This page records a search among 10 films that contain zinc for a minimum direct gap of 1.89 eV, within 0.07 eV. Each candidate is calculated in turn with HSE06 in the unnamed plane-wave code. Values of mean nearest-neighbour distance, known for each candidate from previous calculations, are summarised in the following table.

| candidate | crystal structure | film | mean nearest-neighbour distance (Å) |
|---|---|---|---|
| ZnGaAgSe3(010) | Cm | 8.0 Å | 2.4194 |
| Sr2ZnCu2S2O2(100) | I4/mmm | 7.9 Å | 2.2382 |
| MgZn2P2(11-20) | P-3m1 | 9.8 Å | 2.4514 |
| HgZnTe2(110) | I-42d | 8.9 Å | 2.6621 |
| TiZnO3(10-11) | R-3 | 4.2 Å | 1.8721 |
| ZnAlPS(11-20) | R3m | 9.6 Å | 2.2999 |
| MgZn2Hg2Te5(100) | I-4m2 | 4.5 Å | 2.6573 |
| ZnBeTe2(110) | I-42d | 4.1 Å | 2.4132 |
| ZnCd2Hg2S5(010) | Cm | 8.1 Å | 2.4139 |
| ZnGeO3(001) | Pnma | 10.0 Å | 1.8941 |

Previous calculations on films that contain zinc mostly show a smaller minimum direct gap for those with a larger mean nearest-neighbour distance. The search was guided accordingly.

The first candidate is TiZnO3(10-11), for which 4.89 eV is obtained. Too high a value is found, so the search moves to a larger mean nearest-neighbour distance. For HgZnTe2(110), with 2.6621 Å, 1.85 eV is obtained. With this, the sought crystal is found, and no further candidates were calculated.